**Finding the biaxial strain in the (0001) plane that gives SnS2 (CdI2 type) a chosen density**

Here we look for the biaxial strain in the (0001) plane at which the density of SnS2 (CdI2 type) equals 4.505 g/cm³, within 0.010 g/cm³, based on MACE-MPA-0+D3(BJ) calculations in MACE. Runs are available only at the following settings: -1.6, -0.8, 0, +0.8 and +1.6 %.

The first calculation is done at −1.6 % and comes out at 4.660 g/cm³. At this point the value is too high. We know that stretching a crystal usually lowers its density. Following that, the next choice is 0 %, and the result is 4.559 g/cm³. A straight line through the last two runs reaches the target at about +0.86 %. The nearest available setting is +0.8 %, which gives 4.512 g/cm³. That falls within the tolerance, which completes the search in three runs.

The following table gathers every run described so far, listed in the order they were done.

```json
[
  {"strain (%)": -1.6, "density (g/cm³)": 4.660},
  {"strain (%)": 0, "density (g/cm³)": 4.559},
  {"strain (%)": 0.8, "density (g/cm³)": 4.512}
]
```